**Screening crystals of three elements for a wanted volume per atom**

Which of these 14 crystals of three elements reaches a volume per atom of 23.71 Å³ (within 0.50 Å³)? We check one candidate after another with PBE calculations in VASP. For each candidate the mean atomic mass is already available:

<table>
<tr><th>candidate</th><th>structure</th><th>mean atomic mass (u)</th></tr>
<tr><td>Pr3Zn2Fe6</td><td>Im-3m</td><td>81</td></tr>
<tr><td>AlSb2P3</td><td>P-3m1</td><td>61</td></tr>
<tr><td>Mn2AuGe</td><td>P4/mmm</td><td>95</td></tr>
<tr><td>Al2B3N5</td><td>Cm</td><td>16</td></tr>
<tr><td>Na3VP2</td><td>Ibam</td><td>30</td></tr>
<tr><td>Co20W3B6</td><td>Fm-3m</td><td>62</td></tr>
<tr><td>V2IrC2</td><td>Cmcm</td><td>64</td></tr>
<tr><td>CsAuI3</td><td>I4/mmm</td><td>142</td></tr>
<tr><td>HfNiGe</td><td>Pnma</td><td>103</td></tr>
<tr><td>ZnSiN2</td><td>R3m</td><td>30</td></tr>
<tr><td>Nb2VGe2</td><td>P4/mbm</td><td>76</td></tr>
<tr><td>SrAs2O6</td><td>P-31m</td><td>37</td></tr>
<tr><td>NdCoB4</td><td>Pbam</td><td>41</td></tr>
<tr><td>In3Cd8Co</td><td>P6_3mc</td><td>109</td></tr>
</table>

The choice is guided by a trend seen in earlier results for crystals of three elements: the ones with a higher mean atomic mass mostly have a larger volume per atom.

Our first calculation is for Al2B3N5. The result is 8.93 Å³. That is too low. The next candidate, Nb2VGe2, has a higher mean atomic mass (76 u) and gives 16.20 Å³. A straight line through the last two results puts the target at a mean atomic mass of about 138 u. Of the candidates left, CsAuI3 comes nearest (142 u), and it gives 44.79 Å³. A linear estimate based on the last two results lands at a mean atomic mass of about 93 u. The nearest remaining candidate, Mn2AuGe (95 u), gives 15.67 Å³. A linear estimate from the last two results points to a mean atomic mass of roughly 108 u. The closest remaining candidate is In3Cd8Co, at 109 u, which gives 23.39 Å³. So this crystal matches within the tolerance, and the search stops here.